The strain along [100] under uniaxial stress is sought at which Fe2CoNi (P4/mmm) has a density of states at the Fermi level of 1.12 states/eV per atom (tolerance 0.01 states/eV per atom). Runs are done with PBEsol in VASP 6.6.1. Runs can only be made at the following settings: -2.25, -1.5, -0.75 and 0 %.

Run 1 at 0 %: 1.05 states/eV per atom. Setting -1.5 % was chosen next. The first run, at the end of the available range, had given a value below the target, which leaves only settings on one side. The run with -1.5 % gives 1.12 states/eV per atom. This agrees with the target within tolerance, which ends the search.